Identifying, among crystals of two elements, a crystal of given volume per atom

This search looks for a crystal with a volume per atom of 12.2 Å³, within 0.7 Å³, among 11 crystals of two elements. Each candidate is calculated separately with LDA as implemented in CP2K 2026.2. For each candidate, the mean atomic mass is known in advance. The values are as follows.

| candidate | mean atomic mass (u) |
|---|---|
| Cr2Te3 (R-3) | 97.4 |
| In2S3 (P-3m1) | 65.2 |
| CoSi2 (CdI2 type) | 38.4 |
| LaGa6 (Pm-3m) | 79.6 |
| MoSb (NiAs type) | 108.9 |
| GeSn (Imm2) | 95.7 |
| SiO2 (fluorite) | 20.0 |
| In2O3 (R-3c) | 55.5 |
| Si7Ge (R3) | 33.7 |
| NiSi (P2_13) | 43.4 |
| B2Te5 (I4/m) | 94.2 |

Earlier results show that for crystals of two elements the volume per atom is mostly larger when the mean atomic mass is higher. The choice of candidates follows this trend.

Starting with Cr2Te3, the calculated volume per atom is 22.8 Å³.

The result is too high. The next candidate therefore has a lower mean atomic mass: In2O3, at 55.5 u, which gives 12.6 Å³.

With this result the target of 12.2 Å³ is met within the tolerance, and the search among the crystals ends here.